Which of 12 crystals that contain arsenic has a band gap of 2.227 eV, within 0.050 eV? Calculations with PBE0@PBE in GPAW are run for one candidate at a time. The crystal structures were relaxed beforehand with r2SCAN. The mean atomic mass is already known for every candidate. The table below lists it.

```
candidate,mean atomic mass (u)
Al2GaSb2As (Imm2),73.69
OsAs2 (Pnnm),113.36
K4CdAs2 (R-3m),59.81
Al2SbAs (R3m),62.66
TlAsF6 (R-3),49.16
Al3GaAsP3 (Cm),39.81
Bi3AsSe3 (R3m),134.11
Al2Ga2SbAs2P (Ama2),62.00
GaIn3AsP3 (Cm),72.75
Al3Ga2In3As2P6 (P1),56.28
Ga4As3P (Amm2),66.83
SrAs2C (R-3m),62.37
```

Among crystals that contain arsenic, a higher mean atomic mass mostly goes with a smaller value of the band gap, according to earlier results. The search uses this relation.

The calculation begins with TlAsF6 and yields 7.023 eV. The target lies below this value. The next crystal should have a higher mean atomic mass, and Bi3AsSe3, at 134.11 u, is chosen. Its result is 2.210 eV. This is the crystal that was looked for. No further candidate needs to be examined.